For Nb3WO8 (P2/m), at which biaxial strain in the (001) plane does the mean nearest-neighbour distance come to 1.9896 Å within 0.0006 Å? This is settled by PET-MAD-S 1.6 calculations in UPET 0.3.1. For reference, the available settings are -2, -1, 0, +1 and +2 %, and no others.

The first run, at 0 %, gives 1.9962 Å. Because stretching a crystal usually moves its atoms apart, and the current value is too high, -1 % is the setting to try next. It gives 1.9932 Å. On a straight line through the last two results, the target would lie at about -2.2 %. The nearest setting to hand is -2 %. It gives 1.9900 Å. That is within the tolerance of the target, so the search stops here after three runs.

The runs above are tabulated here in the sequence they were done.

```
strain (%)	mean nearest-neighbour distance (Å)
0	1.9962
-1	1.9932
-2	1.9900
```